### Search for a specified change in volume per atom in sodium-doped crystals

Which of 13 sodium-doped crystals has a change in volume per atom of −1.37 %, within 0.20 %? We answer this by calculating the change in volume per atom of one candidate after another with PBE in VASP 6.6.1.

The following table lists the distance to the site's neighbours of the candidates, taken from earlier calculations.

| candidate | crystal structure | defect | mean distance to neighbours (Å) |
|---|---|---|---|
| SrMgF4 | Cmc2_1 | Na-doped, cell of 24 atoms | 2.25 |
| ZrTiC2 | R-3m | Na-doped, cell of 28 atoms | 2.42 |
| KAu4Sn2 | I4/mcm | Na-doped, cell of 28 atoms | 3.40 |
| Rb2Sn2O3 | R-3m | Na-doped, cell of 28 atoms | 2.92 |
| ZrFePdSi2 | I-4m2 | Na-doped, cell of 25 atoms | 3.08 |
| BaTi2As2O | P4/mmm | Na-doped, cell of 24 atoms | 3.83 |
| CaCdF4 | P4/mmm | Na-doped, cell of 24 atoms | 2.47 |
| Li3PO4 | Pmn2_1 | Na-doped, cell of 32 atoms | 2.26 |
| MgZnSe2 | P6_3mc | Na-doped, +1.2% biaxial strain in the (0001) plane, cell of 32 atoms | 2.76 |
| Rb2KGaF6 | Fm-3m | Na-doped, cell of 40 atoms | 2.46 |
| K2TaNbO6 | Fm-3m | Na-doped, cell of 30 atoms | 2.83 |
| Mg2CoO4 | spinel | Na-doped, cell of 28 atoms | 2.25 |
| Li2HfWO6 | R3 | Na-doped, cell of 40 atoms | 2.20 |

The choice of candidates follows a trend from earlier results for sodium-doped crystals: a larger distance to the site's neighbours mostly comes with a smaller change in volume per atom.

1. Na-doped ZrFePdSi2 is calculated first and gives a change in volume per atom of 1.12 %.
2. This is above the target, so a crystal with a larger distance to the site's neighbours is next: Na-doped BaTi2As2O, with 3.83 Å. It gives −1.38 %.

With a result matching −1.37 %, this crystal is the one sought, identified after two runs.